The aim here is to find the biaxial strain in the (11-20) plane that gives Al2GaAs3 (P3m1) a c-axis lattice thermal conductivity at 300 K of 22.8 W/(m K), within 0.4 W/(m K). All runs use PET-OMat-S, in UPET 0.3.1. The calculations cover only the settings 0, +0.8, +1.6 and +2.4 %.

At 0 %, the first run gives 29.8 W/(m K). Too high a result at the end of the range leaves only one direction open. The first run gave such a result. The next run therefore uses +1.6 %. It yields 25.1 W/(m K). By a linear estimate from the last two runs, the target lies at about +2.38 %. The next run is at +2.4 %, the closest setting. It gives 22.6 W/(m K). This lies close enough to the target of 22.8 W/(m K). The search stops after three runs.